Calculations with PBEsol in Quantum ESPRESSO 7.5 are used to find out at which biaxial strain in the (0001) plane the longitudinal speed of sound of AlGaInN3 (P3m1) equals 7.180 km/s, to within 0.009 km/s. Runs are available only at the following settings: -2.4, -1.6, -0.8 and 0 %.

The search starts at -1.6 %, where the result is 7.125 km/s.

The result lies below the target. With only one run, the direction is not yet known, so the next run is placed at 0 %. It gives 7.001 km/s.

The last two results define a straight line that reaches the target at about -2.31 %. Since the closest setting available is -2.4 %, the next run uses it and gives 7.185 km/s.

That is close enough to the target of 7.180 km/s, and the search stops after three runs.